Tuning the lattice parameter a of Al3AgAs2Te2 (P-4m2) by share of As replaced by P

This brief looks for the share of As replaced by P at which Al3AgAs2Te2 (P-4m2) has a lattice parameter a of 4.116 Å, to within 0.004 Å. The calculations use r2SCAN and are run with the unnamed code. For reference, the available settings are 0, 25, 50, 75 and 100 %, and no others.

A first run is made at 75 %. The result is 4.072 Å. That lies too low. To see how the value responds, a second run follows at 50 %, giving 4.094 Å. A straight line through the last two runs reaches the target at about 25 %. The nearest available setting is 25 %, which gives 4.116 Å. That is close enough to the target of 4.116 Å, and the search stops here.